# Search among crystals that contain aluminium for a target band gap

Task: find which of 13 crystals that contain aluminium has a band gap of 5.5 eV, within 0.3 eV. The band gap is calculated for one candidate at a time with r2SCAN in Quantum ESPRESSO. The geometries were taken from a previous relaxation with PBEsol.

Values of mean atomic mass, available for all candidates, are given in the following table.

| candidate | structure | mean atomic mass (u) |
|---|---|---|
| AlB2N3 | Cmc2_1 | 15.10 |
| AlB5N6 | P31m | 13.76 |
| YAlN2 | P3m1 | 35.98 |
| LaAlO3 | R-3c | 42.78 |
| Al3Ag | Cu3Au type | 47.20 |
| Hf2NbAlO8 | Cmm2 | 50.41 |
| MgAl2C2 | P-3m1 | 20.46 |
| Al4PN3 | P-43m | 22.62 |
| Ti2AlCo2Ir | Amm2 | 72.13 |
| AlF3 | ReO3 type | 20.99 |
| RbAlF4 | P4/mbm | 31.41 |
| AlNi | Pnma | 42.84 |
| ScAlCdAu | F-43m | 95.33 |

Among crystals that contain aluminium, a higher mean atomic mass has mostly gone with a smaller band gap in earlier results, and the search uses this to choose the next candidate. Starting with Al3Ag, the calculated band gap is 0.0 eV. This is too low, so a crystal with a lower mean atomic mass is next: AlB5N6, with 13.76 u. It gives 5.7 eV. The search ends here with this crystal. Total: two runs.